A sequence of runs with LDA in ABINIT 10.8.3 is carried out to identify the biaxial strain in the (111) plane at which the mean nearest-neighbour distance of Si (diamond) equals 2.301 Å within 0.002 Å. The settings considered here are restricted to -2.4, -1.2, 0, +1.2 and +2.4 %.

The first run, at 0 %, yields 2.336 Å. It is known that stretching a crystal usually moves its atoms apart. With the current value too high, the calculation was therefore repeated at -2.4 %, which yielded 2.300 Å.

The target is thus reached within the tolerance, and the search was completed after two runs. An exact value of 2.301 Å would correspond, by interpolation between the runs, to roughly -2.33 %.